The aim is to find, among 10 crystals of three elements, one with a volume per atom of 25.71 Å³ within 0.60 Å³. Candidates are calculated one by one using PBE in VASP. For all candidates, the mean atomic mass is available in advance:

```
candidate         mean atomic mass (u)
Cd8Se3S5 (P3m1)                  81.03
TmFe12B6 (R-3m)                  47.58
IrRuSi2 (P4/mmm)                 87.36
HfTaO4 (R-3m)                    70.57
Ga2InAs3 (Cm)                    79.84
CdHg3S4 (P3m1)                  105.30
MgHgS2 (R3m)                     72.25
MgZnO2 (Pmc2_1)                  30.42
TiNbCo4 (F-43m)                  62.75
Pd4SiGe (P-6)                    87.73
```

In earlier results for crystals of three elements, crystals whose mean atomic mass is higher mostly have a volume per atom that is larger as well. This trend steers the search.

We begin with MgHgS2, which gives 24.93 Å³.

Too low. The next choice is Ga2InAs3, whose mean atomic mass of 79.84 u is higher, and it yields 25.69 Å³.

The search stops at Ga2InAs3, which gives 25.69 Å³ and so meets the target of 25.71 Å³ after two runs.